Finding the strain along [001] under uniaxial stress that gives Si (diamond) the wanted mean nearest-neighbour distance

Which strain along [001] under uniaxial stress gives Si (diamond) a mean nearest-neighbour distance of 2.3510 Å, within 0.0005 Å? Calculations with PBEsol in Quantum ESPRESSO 7.5 settle this. Only -1.6, -0.8, 0, +0.8 and +1.6 % are available as settings for the runs.

We begin with 0 %, which gives 2.3522 Å. So far the result is too high. We know that stretching a crystal usually moves its atoms apart, so the next run uses -1.6 % and gives 2.3471 Å. We take -0.8 % next, as the target lies between the values at -1.6 % and 0 %. This run gives 2.3496 Å. We find no setting that hits 2.3510 Å. The results for -0.8 % and 0 % sit on either side of it, both outside the tolerance. Of the two, 0 % is closer, with 2.3522 Å. A straight line through both results crosses 2.3510 Å near -0.37 %.